# A worked search through films with (110) faces that contain aluminium for a given work function

Here it is shown how one of 13 films with (110) faces that contain aluminium can be found with a work function within 0.04 eV of 3.94 eV. Each calculation is made with PBEsol in Quantum ESPRESSO and covers a single candidate. From earlier calculations, the mean nearest-neighbour distance is already available for every candidate. These values are shown below.

```
candidate          crystal structure                     film  mean nearest-neighbour distance (Å)
Ti2TaAl3(110)                   Pmmm                    9.2 Å                                 2.75
AlRe2B2(110)                    Cmmm                   11.7 Å                                 2.08
LiAl2Rh(110)                 Heusler                    6.4 Å                                 2.54
AlFeCo2(110)                       –   8 Å, Fe at the surface                                 2.40
ScAlAg2(110)                 Heusler                    6.9 Å                                 2.77
Al(110)                          fcc                    8.5 Å                                 2.79
Al3Cu(110)                    P4/mmm                    7.9 Å                                 2.59
AlCo(110)                          –   8 Å, Al at the surface                                 2.41
Ta2AlCu(110)                    Pmmm                    6.9 Å                                 2.73
Al4Cu3Sn2(110)                     –  12 Å, Sn at the surface                                 2.48
Ti2AlMo(110)                 Heusler                    4.4 Å                                 2.57
La5Al3In2Ge5(110)                  –   8 Å, In at the surface                                 2.70
BeAlB(110)              half-Heusler                    7.0 Å                                 2.09
```

Among films with (110) faces that contain aluminium, a larger mean nearest-neighbour distance has mostly been found together with a smaller work function in earlier results. The search is guided by this rule.

The calculation is first made for Al3Cu(110), giving 4.47 eV. A larger mean nearest-neighbour distance should bring the value down, so ScAlAg2(110) is chosen, with 2.77 Å. Its result is 4.05 eV. The value is too high. The next candidate is therefore Al(110), whose mean nearest-neighbour distance of 2.79 Å is larger, and 3.95 eV is found for it. This crystal is therefore the one that was looked for, and the search is complete.